Target: a strain normal to the plane of 0.59 % for AlGa3Sb3As (P3m1), within 0.10 %. Setting varied: biaxial strain in the (10-10) plane. Method: PBE in VASP 6.6.1. Keep in mind that the calculations are available at -2, -1, +1 and +2 % and at no other settings.

The first run, at +2 %, gives −1.08 %.

At this point the result is too low. It is known that a crystal that is stretched in a plane usually gets thinner across it. Following that, the next run uses +1 %, and the value there is −0.56 %.

A linear estimate from the last two runs puts the target near −1.2 %. We run at −1 %, the closest available setting, and get 0.60 %.

That result is close enough to the target, and the search ends.